### Finding a crystal with a set mean nearest-neighbour distance among crystals that contain rhodium

Goal: find, among 12 crystals that contain rhodium, a crystal whose mean nearest-neighbour distance is 2.70 Å give or take 0.02 Å. Method: LDA, code: SIESTA, one crystal per run. The table below lists the mean atomic mass of each candidate, which is already known.

```
candidate	mean atomic mass (u)
Al2RhRu (P4/mmm)	64.49
SrRhAs (P6_3/mmc)	88.48
AuRh3 (Cu3Au type)	126.43
AlCuRh2 (P4/mmm)	74.09
Li4RhH4 (I4/m)	14.97
Au3Rh (Cu3Au type)	173.45
Al4NiRhRu2 (R-3m)	58.96
Al3Ni2Rh (P-3m1)	50.21
Al3NiCuRh (Cmcm)	51.02
Rh3Pb2S2 (R-3m)	112.46
YRh3B (Pm-3m)	81.69
Al4Ni2AgRh (P4/mmm)	54.51
```

For crystals that contain rhodium, earlier results show a mean nearest-neighbour distance that is mostly larger where the mean atomic mass is higher. We let this guide which candidate to try.

For Li4RhH4, the first candidate, the mean nearest-neighbour distance is 1.80 Å. Since we fell short, we look for a higher mean atomic mass. Au3Rh, at 173.45 u, gives 2.82 Å. To bring the value down we choose a lower mean atomic mass: AuRh3 has 126.43 u and gives 2.71 Å. The result lies within the tolerance, so this crystal is the one we wanted.